At which biaxial strain in the (001) plane does the strain normal to the plane of Ta5NbN3 (Cm) reach 1.87 %, within 0.20 %? This is answered with PBE calculations in the unnamed plane-wave code. The accessible settings are limited to -2, -1, +1 and +2 %, and no intermediate values can be run.

Starting at -1 %, the result is 0.91 %. It is known that a crystal that is stretched in a plane usually gets thinner across it. With the current value too low, the search moves to -2 %, and the run returns 1.79 %. The search is complete, since this value is within the tolerance.